Target mean nearest-neighbour distance for Ga2Pt (antifluorite): search over biaxial strain in the (110) plane

The question for Ga2Pt (antifluorite) is which biaxial strain in the (110) plane gives a mean nearest-neighbour distance of 2.5377 Å within 0.0010 Å. Runs with PET-OMAD-S in UPET settle it. We can run the calculation at -2, -1, 0, +1 and +2 %, but not at any other setting.

At 0 %, the first result is 2.5631 Å.

The value so far is too high. Since stretching a crystal usually moves its atoms apart, the next run moves to -2 %. It gives 2.5384 Å. This is within the tolerance, so the search stops here.